Locating a target surface energy within films that contain indium

From a set of 15 films that contain indium, a crystal with a surface energy of 0.609 J/m², within 0.050 J/m², is to be found by successive r2SCAN+D3(BJ)-ATM calculations with the unnamed code.

Earlier calculations provide the mean nearest-neighbour distance of every candidate, and these values are collected below.

```
candidate	crystal structure	film	mean nearest-neighbour distance (Å)
InN(10-10)	wurtzite	12.3 Å	2.1090
Sc3InN4(110)	P4/mmm	9.1 Å	2.2002
Sc4InN5(110)	I4/mmm	4.5 Å	2.1469
In4AsP3(11-20)	P3m1	8.4 Å	2.5290
AlGaInP3(11-20)	P3m1	7.9 Å	2.3603
InAgSe2(110)	I-42d	8.6 Å	2.5609
ScIn2Cu3O6(010)	C2/m	9.8 Å	1.8888
ScInN2(11-20)	P3m1	3.6 Å	2.0223
AlGa4InN6(010)	Cm	4.9 Å	1.8721
GaInSb2(100)	Pmn2_1	8.9 Å	2.6854
YScInN3(010)	Imm2	4.7 Å	2.2453
In2O3(010)	Pbcn	5.5 Å	2.0794
AlInSbAs(11-20)	P3m1	15.3 Å	2.5396
Al3InBAs5(11-20)	R3m	7.9 Å	2.3355
In4CdSb4S(11-20)	R3m	9.1 Å	2.7131
```

Among films that contain indium, a lower surface energy has mostly been found together with a larger mean nearest-neighbour distance in earlier work. The selection is guided accordingly.

Calculation of the first candidate, In4CdSb4S(11-20), gives 0.464 J/m². As the result is too low, GaInSb2(100) is calculated next, its mean nearest-neighbour distance of 2.6854 Å being smaller. It yields 0.562 J/m². The target of 0.609 J/m² is thus met by this crystal, and no further candidates were examined.